Take In4SbAs2P (Pmm2). We change its biaxial strain in the (001) plane until the in-plane stress is 1.049 GPa, within 0.100 GPa. The calculations are GFN1-xTB, done in tblite 0.8.0. Nothing between the listed points is computed. The available settings are -2.4, -1.2, +1.2 and +2.4 %.

First try: -2.4 %. That gives -1.178 GPa. Right now we are too low. From physics, more stretching needs more tensile stress. So the next run should use +1.2 %. That run gives 0.524 GPa. The last two runs define a straight line. That line reaches the target around +2.3 %. So we go to +2.4 %, which gives 0.981 GPa. This is close enough to 1.049 GPa. We are done, after three runs.